## Crystals that contain indium: selection by mean nearest-neighbour distance

The task is to find which of 11 crystals that contain indium has a mean nearest-neighbour distance of 2.845 Å, within 0.040 Å. Single-candidate runs with AM05 in Quantum ESPRESSO 7.5 are used.

The following table gives the mean atomic mass, known beforehand, for every candidate.

| candidate | structure | mean atomic mass (u) |
|---|---|---|
| InAuO | P4/mmm | 109.26 |
| InN | wurtzite | 64.41 |
| InBAsN | P3m1 | 53.64 |
| AlInO3 | I4/mcm | 37.96 |
| ScZnInO4 | R3m | 41.31 |
| Al2InP3 | P3m1 | 43.62 |
| In3SbAs2 | P3m1 | 102.68 |
| YInN2 | P3m1 | 57.94 |
| InPt3 | Cu3Au type | 175.01 |
| In3AsP2 | I-4m2 | 80.22 |
| InSb | wurtzite | 118.29 |

In earlier results for crystals that contain indium, mean atomic mass and mean nearest-neighbour distance mostly rise together, with a higher mean atomic mass corresponding to a larger mean nearest-neighbour distance. Candidates are chosen accordingly. The first candidate is InN. Its mean nearest-neighbour distance comes out as 2.161 Å. This is too low, so a crystal with a higher mean atomic mass is next: InPt3, with a mean atomic mass of 175.01 u. It gives 2.820 Å. This is within the tolerance of the target, so this crystal is the one sought.